**Films with (100) faces that contain tin: selection by surface energy**

Task: find which of 13 films with (100) faces that contain tin has a surface energy of 0.25 J/m², within 0.03 J/m². The surface energy is calculated for one candidate at a time with SevenNet-l3i5 in SevenNet. Earlier calculations give the following values of mean nearest-neighbour distance for the candidates.

```
candidate       crystal structure    film  mean nearest-neighbour distance (Å)
CuAu3Sn4(100)                C2/m   5.4 Å                               2.6823
Cu2AuSn3(100)                C2/m  10.9 Å                               2.6607
Sn(100)                  I4_1/amd   8.9 Å                               3.1524
HfSnO4(100)                  Cmmm   6.7 Å                               2.0201
Si2GeSnC2(100)               Imm2   6.2 Å                               2.0139
Sr2HfSnO6(100)               I4/m  11.4 Å                               2.1396
Cd2SnF6(100)               I4/mmm   5.9 Å                               2.3169
VSnO4(100)                   Cmmm  13.0 Å                               1.9371
TiSnPb2O6(100)               I4/m  11.4 Å                               2.0573
GeSnO4(100)                  Cmmm   9.7 Å                               1.9286
ThCo2Sn2(100)              P4/nmm   8.8 Å                               2.5509
SnSiO4(100)                Pmn2_1   5.9 Å                               1.7780
Sn2Te5(100)                  C2/m   5.8 Å                               2.9059
```

Among films with (100) faces that contain tin, a larger mean nearest-neighbour distance has mostly gone with a lower surface energy in earlier results, and the search uses this to choose the next candidate.

1. Run 1: TiSnPb2O6(100), 0.75 J/m².
2. The value exceeds the target. Next is Cu2AuSn3(100), which has a larger mean nearest-neighbour distance (2.6607 Å). Result: 0.46 J/m².
3. Fitting a straight line to the last two results gives a mean nearest-neighbour distance near 3.0976 Å. Sn(100), with 3.1524 Å, is closest among those left and returns 0.25 J/m².

The search ends here with this crystal. Total: three runs.